## Search among crystals of three elements for a target maximum zone-centre phonon frequency without LO shift

To identify which of 12 crystals of three elements had a maximum zone-centre phonon frequency without LO shift of 499 cm⁻¹ within 10 cm⁻¹, the candidates were calculated individually with PBE+U in SIESTA 5.4.2.

Earlier calculations had already provided the mean nearest-neighbour distance for each candidate, as shown below.

| candidate | structure | mean nearest-neighbour distance (Å) |
|---|---|---|
| Ti2GeO6 | C2 | 1.81 |
| NaCoO2 | R-3m | 2.06 |
| ZrGeO4 | Cmmm | 1.98 |
| MgTiO3 | R3c | 1.94 |
| NaNiO2 | C2/m | 2.04 |
| K2NiO2 | I4/mmm | 2.14 |
| TiSiO4 | F-43m | 1.67 |
| LiCoO2 | R-3m | 1.98 |
| NaAuO2 | C2/m | 2.14 |
| ZrNF | half-Heusler | 2.26 |
| HfNF | half-Heusler | 2.25 |
| MgTiO3 | cubic perovskite | 2.09 |

Earlier results for crystals of three elements showed that those with a larger mean nearest-neighbour distance mostly had a lower maximum zone-centre phonon frequency without LO shift, and this guided the choice of candidates.

MgTiO3 (cubic perovskite) was calculated first, and its maximum zone-centre phonon frequency without LO shift was found to be 645 cm⁻¹. Being too high, the result led to the choice of HfNF, a crystal with a larger mean nearest-neighbour distance of 2.25 Å, which yielded 531 cm⁻¹. As the value exceeded the target, the next candidate was ZrNF, whose mean nearest-neighbour distance was larger at 2.26 Å. The result was 501 cm⁻¹. This crystal satisfied the requirement of 499 cm⁻¹, and the search closed after three runs.